Data on FeAs2 (Pnnm): density versus pressure

This section follows a search for the pressure that brings the density of FeAs2 (Pnnm) to 7.65 g/cm³, with a tolerance of 0.04 g/cm³, based on rev-vdW-DF2 runs in CP2K. Runs are available at 0, 5, 10 and 20 GPa and at no other settings, which means the setting in question can only be one of these.

At 0 GPa, the first value obtained is 7.36 g/cm³. It is known that pressure raises the density. With the current value too low, this pointed the search toward 10 GPa, and the run there gave 7.85 g/cm³. A straight line through the last two runs reaches the target at about 5.9 GPa, so the nearest available setting, 5 GPa, is taken next and gives 7.62 g/cm³. This lies within the tolerance, so the search ends here after three runs.